We determine, with r2SCAN calculations in VASP, the biaxial strain in the (0001) plane that brings the mean nearest-neighbour distance of Al3AsP2 (P-3m1) to 2.5447 Å within 0.0020 Å. Calculations are available only at 0, +1, +2 and +3 %.

The search begins at 0 %, with a result of 2.5320 Å.

The value so far is too low. Since stretching a crystal usually moves its atoms apart, the next setting is +1 %, which gives 2.5449 Å. This meets the target of 2.5447 Å within the tolerance, and no further runs are needed.